The maximum zone-centre phonon frequency without LO shift of Cu2SiS3 (Cmc2_1) is to reach 595.33 cm⁻¹, within 1.00 cm⁻¹, by a suitable choice of biaxial strain in the (001) plane. Calculations with PBE0-1/3 in the unnamed plane-wave code find it. The search is restricted to -3, -2, -1 and 0 %, since no other settings can be run.

A first run at -2 % yields 602.45 cm⁻¹.

Too high. A single run does not tell the direction, so we try -1 % as well and get 594.80 cm⁻¹.

Within tolerance at -1 %, with 594.80 cm⁻¹. Total: two runs.